Objective: an ionisation energy of 5.5 eV ± 0.1 eV among 11 films that contain phosphorus. Method: PBE in the unnamed code, one candidate per run. Table of mean nearest-neighbour distances for all candidates, taken from earlier calculations:

```
candidate,crystal structure,film,mean nearest-neighbour distance (Å)
Ga5Sb3P2(110),–,"11 Å, P at the surface",2.53
Ga5AsP4(11-20),R3m,3.9 Å,2.32
Ga2SbP(11-20),R3m,8.3 Å,2.45
In2SbP(11-20),P3m1,8.9 Å,2.63
Li3PSe2S2(100),P-42_1m,12.3 Å,2.27
Al2Ga2InAs2P3(010),Cm,8.0 Å,2.40
K4ZnP2(11-20),R-3m,11.3 Å,2.79
Al2AsP(11-20),R3m,7.9 Å,2.39
In3As2P(110),–,"13 Å, P at the surface",2.62
BaCaGa4P4(11-20),P-3m1,3.9 Å,2.43
AlP(110),zinc blende,7.7 Å,2.35
```

Guiding rule, from earlier results for films that contain phosphorus: the mean nearest-neighbour distance and the ionisation energy mostly move in opposite directions, so a larger mean nearest-neighbour distance points to a lower ionisation energy.

Run 1: K4ZnP2(11-20), 2.7 eV.

The value falls short of the target. Next is Al2AsP(11-20), which has a smaller mean nearest-neighbour distance (2.39 Å). Result: 5.5 eV.

That matches the target of 5.5 eV, so this crystal is the one sought. The search is complete after two runs.